This section looks for the biaxial strain in the (0001) plane at which Ga2TeSe (R3m) has an in-plane stress of -1.02 GPa. A deviation of 0.20 GPa is allowed. The calculations use LDA in SIESTA 5.4.2. Results can be computed for -2, -1, +1 and +2 %, but not for any other setting.

I started at +1 %. This gives 0.90 GPa. So far the result is too high. Since more stretching needs more tensile stress, the next setting should be -1 %. The run with -1 % gives -1.02 GPa. The target of -1.02 GPa is met within the tolerance. The search took two runs.